A target minimum direct gap among crystals that contain aluminium

Search among 12 crystals that contain aluminium for one with a minimum direct gap of 1.835 eV, with a tolerance of 0.100 eV. The minimum direct gap of each candidate is calculated in turn, with PBEsol in PySCF 2.15.1. Before these calculations, all crystal structures had been relaxed with r2SCAN. For guidance, the table gives the known mean atomic mass of every candidate.

| candidate | structure | mean atomic mass (u) |
|---|---|---|
| Al3GaIn2N6 | P3m1 | 38.7 |
| Al5InN6 | P3m1 | 27.8 |
| AlAs | P4_2/mnm | 51.0 |
| AlGeP | P3m1 | 43.5 |
| Al5AsP4 | I-4 | 33.4 |
| GaAl3N4 | P-43m | 25.8 |
| Al5As2P3 | I-4m2 | 37.8 |
| ScAl3Ga2N6 | C2/m | 29.1 |
| CaAl2C2 | P-3m1 | 23.6 |
| AlCuS2 | I-42d | 38.7 |
| Al2In2SbAs3 | Pm | 78.8 |
| AlAs | Pa-3 | 51.0 |

Guiding the choice: in earlier results for crystals that contain aluminium, those with a higher mean atomic mass mostly had a smaller minimum direct gap.

The search starts with ScAl3Ga2N6, whose minimum direct gap comes out at 2.934 eV.

Above target, so the next pick is AlAs (P4_2/mnm), whose mean atomic mass, 51.0 u, is higher. Result: 1.490 eV.

A linear estimate from the last two results places the target near a mean atomic mass of 45.8 u. The closest remaining candidate is AlGeP (43.5 u), which gives 1.004 eV.

The result for AlGeP moved away from the target, against the rule of thumb, so mean atomic mass is not all that counts. The search goes on. With the value too low, Al5AsP4 comes next for its lower mean atomic mass of 33.4 u, and it gives 1.845 eV.

Found it. This crystal meets the tolerance after four runs.